Our goal is a crystal with a formation energy of −0.485 eV/atom, allowing 0.020 eV/atom either way. There are 8 crystals of space group P2/m to choose from, and each calculation, done with MACE-MPA-0 in MACE 0.3.16, covers one of them. We start from the mean nearest-neighbour distance of the candidates, which earlier calculations provide:

\begin{tabular}{lr}
\hline
candidate & mean nearest-neighbour distance (Å) \\
\hline
Al3Cu3AgPt5 & 2.6391 \\
Al2CuPt & 2.6106 \\
CoNi3Sn4 & 2.5901 \\
TiNbNi2Si4 & 2.4123 \\
HfPtP2Cl2 & 2.4027 \\
Nb2VRe & 2.7136 \\
ScAlGaInN4 & 2.1465 \\
LiAu2Pt & 2.7797 \\
\hline
\end{tabular}

Earlier results for crystals of space group P2/m show that those with a larger mean nearest-neighbour distance mostly have a higher formation energy. We use this to guide the choice.

First up is CoNi3Sn4, with a result of −0.178 eV/atom.

Since the result exceeds the target, the next candidate has a smaller mean nearest-neighbour distance. This is HfPtP2Cl2 (2.4027 Å), which gives −0.552 eV/atom.

From the last two results, a straight line points to a mean nearest-neighbour distance of about 2.4363 Å. Among those left, TiNbNi2Si4 is closest with 2.4123 Å. The calculation gives −0.474 eV/atom.

The result is close enough, so the search can stop here with this crystal.